## Locating the biaxial strain in the (0001) plane at which AlBAs2 (R3m) attains a given density

The aim was to find the biaxial strain in the (0001) plane for which AlBAs2 (R3m) has a density of 4.452 g/cm³, to a tolerance of 0.008 g/cm³. Calculations were carried out with PBEsol+D3(BJ) in GPAW 26.7.0. Runs are available at -0.8, 0, +0.8 and +1.6 % and at no other settings.

The first run was performed at 0 % and gave 4.399 g/cm³. The current result was too low, and given that stretching a crystal usually lowers its density, the appropriate next setting was −0.8 %. This run returned 4.456 g/cm³. With this value inside the tolerance, the search was concluded.